### Search over strain along [001] under uniaxial stress for the volume per atom of Si2Ge (Cm)

Calculations with PBE in GPAW were used to find the strain along [001] under uniaxial stress at which the volume per atom of Si2Ge (Cm) came to 21.444 Å³, to within 0.010 Å³. Runs were available for -0.75, 0, +0.75 and +1.5 %, and only for these.

The search began at +1.5 %, which gave 21.686 Å³. +0.75 % was run next and gave 21.602 Å³. It lay on the side indicated by physics, since stretching a crystal usually gives it more volume and the value so far had been too high.

A straight line through the last two runs reached the target at about -0.66 %. The nearest available setting was -0.75 %, which gave 21.438 Å³. This was within the tolerance, and the search ended after three runs.